For Ge4TeSe2S (Pm), we look for the strain along [010] under uniaxial stress at which the minimum direct gap comes to 0.498 eV, allowing 0.004 eV either way. We use LDA in SIESTA for each calculation. The crystal structures themselves come from an earlier relaxation with rev-vdW-DF2, a separate method. The available settings are 0, +1.5, +3 and +4.5 %, and runs can only be done at these values.

Our first run is at 0 %. It gives 0.617 eV. Here is what we know so far: the first run used the end of the range, and its value is too high. The remaining settings all lie on one side of it. Trying +1.5 % next, we get 0.566 eV. A straight line through the last two runs reaches the target at about +3.5 %. The nearest setting available is +3 %, and it gives 0.510 eV. We moved in the right direction, but not far enough yet. The next run is at +4.5 %, and it gives 0.490 eV. Between +3 % and +4.5 % there are no other settings to try, and the target of 0.498 eV falls between their results. Neither result is within the tolerance, though. The best we have is +4.5 %, at 0.490 eV. A straight-line estimate puts the target at about +3.9 %.